The aim is to find which of 10 crystals that contain platinum has a band gap of 0.437 eV within 0.040 eV. Calculations with HSEsol in the unnamed code treat the candidates one after the other. The geometries stem from an earlier relaxation at the rVV10 level. We list the known mean atomic mass of the candidates below.

<table>
<tr><th>candidate</th><th>structure</th><th>mean atomic mass (u)</th></tr>
<tr><td>PtWSe4</td><td>P2/m</td><td>115.80</td></tr>
<tr><td>HfPtSe2S2</td><td>P2/m</td><td>99.27</td></tr>
<tr><td>VPtTe4</td><td>P2/m</td><td>126.07</td></tr>
<tr><td>PtGeSe2S2</td><td>P2/m</td><td>81.63</td></tr>
<tr><td>PtWSe2S2</td><td>C2/m</td><td>100.16</td></tr>
<tr><td>TiPtSe2S2</td><td>P2/m</td><td>77.50</td></tr>
<tr><td>Pt2SeS3</td><td>P3m1</td><td>94.22</td></tr>
<tr><td>VPtSe2S2</td><td>C2/m</td><td>78.01</td></tr>
<tr><td>PtWSe2S2</td><td>P2/m</td><td>100.16</td></tr>
<tr><td>PtSn2Se3S3</td><td>Cm</td><td>85.07</td></tr>
</table>

The choice of candidates follows a trend seen in earlier results for crystals that contain platinum. In these, a higher mean atomic mass usually comes with a smaller band gap.

The first candidate is PtSn2Se3S3, whose band gap comes out at 1.048 eV.

This is too high, so we turn to a crystal with a higher mean atomic mass: PtWSe2S2 (C2/m), with a mean atomic mass of 100.16 u, gives 0.000 eV.

From a straight line through the two most recent results, the target corresponds to a mean atomic mass of about 93.87 u. The closest remaining crystal is Pt2SeS3 (94.22 u), with a result of 0.457 eV.

This crystal fulfils the criterion, which concludes the search.